## Screening crystals of space group R3m for a target band gap

The search covers 11 crystals of space group R3m, and ends when a candidate with a band gap of 0.6 eV, within 0.1 eV, is found. Each r2SCAN+D3(BJ)-ATM calculation is done in the unnamed plane-wave code. Earlier calculations give the following mean nearest-neighbour distance for the candidates:

```
candidate    mean nearest-neighbour distance (Å)
Al4GaSbAs4                                 2.465
Ti2Ta2NbSi5                                2.540
Mg3CdSiSnO8                                1.882
NaNbO3                                     2.012
InSe                                       2.645
Al2PN                                      2.022
InGaZnO4                                   1.977
Al2InBSb4                                  2.542
Al2InBAs4                                  2.336
GaInBiAs                                   2.569
ZnAlInO4                                   1.941
```

Among crystals of space group R3m, a larger mean nearest-neighbour distance has mostly gone with a smaller band gap in earlier results. The search uses this to pick the next candidate. The first candidate is NaNbO3, with a band gap of 2.8 eV. Since this lies above the target, the next candidate is GaInBiAs, with a larger mean nearest-neighbour distance of 2.569 Å. It gives 0.0 eV. A straight line through the last two results puts the target at a mean nearest-neighbour distance of about 2.450 Å. Of the candidates left, Al4GaSbAs4 comes nearest (2.465 Å), and it gives 0.8 eV. On a linear estimate, the target corresponds to a mean nearest-neighbour distance near 2.491 Å. Among the remaining crystals Ti2Ta2NbSi5 is closest, at 2.540 Å, and its result is 0.0 eV. Search closed after four runs. On the evidence gathered, the wanted mean nearest-neighbour distance should lie between 2.465 Å and 2.540 Å. None of the candidates not yet calculated falls in that window. Of those calculated, Al4GaSbAs4 came nearest, at 0.8 eV.